**How I found the volume per atom for a chosen pressure in AlN (zinc blende)**

To find the volume per atom that brings the pressure of AlN (zinc blende) to 7 GPa (within 1 GPa), I ran a series of B3LYP calculations in the unnamed code. The only settings I can do runs at are 10.001, 10.209, 10.417 and 10.833 Å³.

My first run was at 10.417 Å³, which gives 2 GPa. So far the value is too low. We know that a smaller volume means a higher pressure, so the next setting I tried was 10.001 Å³. It gave 12 GPa. The straight line through the last two results hits the target around 10.21 Å³. The closest setting is 10.209 Å³, and that gives 7 GPa. That falls inside the tolerance, and the search took three runs in total.